This search goes through 13 crystals of two elements to find one with a mean nearest-neighbour distance of 1.71 Å, within 0.04 Å. Candidates are calculated one by one with r2SCAN+rVV10, using VASP 6.6.1. Below, the candidates are listed together with their mean atomic mass, which is known beforehand.

| candidate | mean atomic mass (u) |
|---|---|
| As3N5 (Imm2) | 36.85 |
| TaAl3 (I4/mmm) | 65.47 |
| NiBr2 (R-3m) | 72.83 |
| PtPb2 (P-3m1) | 203.16 |
| BeSe (P-3m1) | 43.99 |
| CdCu2 (I4/mmm) | 79.83 |
| BN (P-6m2) | 12.41 |
| MoBr6 (Im-3m) | 82.20 |
| Si3N4 (I-43d) | 20.04 |
| Sc2Se3 (R-3m) | 65.37 |
| SnS2 (Fd-3m) | 60.94 |
| YPb3 (Cu3Au type) | 177.63 |
| Pt2Rh (I4/mmm) | 164.36 |

Earlier results for crystals of two elements show that those with a higher mean atomic mass mostly have a larger mean nearest-neighbour distance. This rule guides the choice of the next candidate. The first candidate is As3N5. Its mean nearest-neighbour distance comes out as 1.81 Å. To lower the result, we choose a lower mean atomic mass. The candidate Si3N4 (20.04 u) gives 1.74 Å. This result is within the tolerance, so this is the crystal being sought.